Searching over strain along [001] under uniaxial stress for a target density in TiNbCo6 (P4/mmm)

I looked for the strain along [001] under uniaxial stress at which TiNbCo6 (P4/mmm) has a density of 9.12 g/cm³, allowing 0.01 g/cm³ either way, and used PBEsol in VASP for every run. The available settings are -2, -1, 0, +1 and +2 %. No runs are possible between or beyond these values.

The first run, at 0 %, gave 9.15 g/cm³. The value so far is too high. Since stretching a crystal usually lowers its density, I moved to +1 %, which gave 9.12 g/cm³. With 9.12 g/cm³ at +1 %, the target of 9.12 g/cm³ is met. The search took two runs.